# Finding the strain along [0001] under uniaxial stress at which NaLiBrCl (R3m) reaches a set volume per atom

The task is to find the strain along [0001] under uniaxial stress at which NaLiBrCl (R3m) has a volume per atom of 21.92 Å³, to within 0.01 Å³. I use PBE in ABINIT 10.8.3 for the runs. Runs are possible at -2.25, -1.5, -0.75 and 0 %, and at no settings outside this list.

My first run is at 0 % and gives 22.15 Å³.

At this point the result was too high. It is known that stretching a crystal usually gives it more volume, so the next run used −0.75 % and gave 22.07 Å³.

The straight line through the last two results crosses the target at about −2.16 %. At the nearest setting, −2.25 %, I get 21.92 Å³.

That is within the tolerance, so the search stops here.

The table below lists every run described above, in the order I made them.

| strain (%) | volume per atom (Å³) |
|---|---|
| 0 | 22.15 |
| −0.75 | 22.07 |
| −2.25 | 21.92 |